This section searches 17 films with (10-10) faces for a surface energy of 2.64 J/m² within 0.10 J/m², calculating one candidate at a time with r2SCAN in the unnamed plane-wave code. The mean nearest-neighbour distance of each candidate is known from earlier calculations and is listed in the following table.

```
candidate,crystal structure,film,mean nearest-neighbour distance (Å)
HfGaNi(10-10),P-62m,17.6 Å,2.538
InAs(10-10),wurtzite,11.2 Å,2.610
FeCo8Ni3(10-10),P-31m,7.4 Å,2.374
BN(10-10),wurtzite,8.8 Å,1.495
Ni2Cu7(10-10),P-31m,3.7 Å,2.389
ZrO(10-10),P-62m,12.1 Å,2.183
AuPd2Te6(10-10),P-31m,12.3 Å,2.647
Mg2CdO3(10-10),P-3m1,10.8 Å,2.023
WB3(10-10),R-3m,6.0 Å,1.801
BaCl2(10-10),P-62m,13.8 Å,3.081
Y(10-10),hcp,9.3 Å,3.481
Pd(10-10),hcp,19.2 Å,2.707
TaVC2(10-10),R-3m,5.3 Å,1.957
AlN(10-10),wurtzite,10.8 Å,1.834
CdS(10-10),wurtzite,10.7 Å,2.485
Ti2CN(10-10),R-3m,4.3 Å,1.964
ZnO(10-10),wurtzite,5.7 Å,1.871
```

Within films with (10-10) faces, those with a larger mean nearest-neighbour distance have in earlier results mostly shown a lower surface energy. The next candidate is chosen with this in mind.

The first candidate is CdS(10-10), whose surface energy comes out as 0.42 J/m².

Too low a result calls for a smaller mean nearest-neighbour distance. The candidate WB3(10-10), at 1.801 Å, gives 3.68 J/m².

The last two results, connected by a straight line, point to a mean nearest-neighbour distance of about 2.019 Å. The next candidate is therefore Mg2CdO3(10-10), whose mean nearest-neighbour distance of 2.023 Å is closest. Its result is 2.60 J/m².

Since this crystal matches the target of 2.64 J/m², the search concludes with it.